To see where the density of Zr5TiN6 (C2/m) comes to 7.22 g/cm³ within 0.01 g/cm³, I varied the strain along [001] under uniaxial stress and calculated each case with LDA in CP2K 2026.2. The settings available to me are 0, +1.5, +3 and +4.5 %, and nothing in between.

I began with 0 %, which gave 7.27 g/cm³.

The last result was too high, and since stretching a crystal usually lowers its density, +1.5 % was the sensible next setting. That run gave 7.22 g/cm³.

This is close enough to 7.22 g/cm³, and the search ended with that run.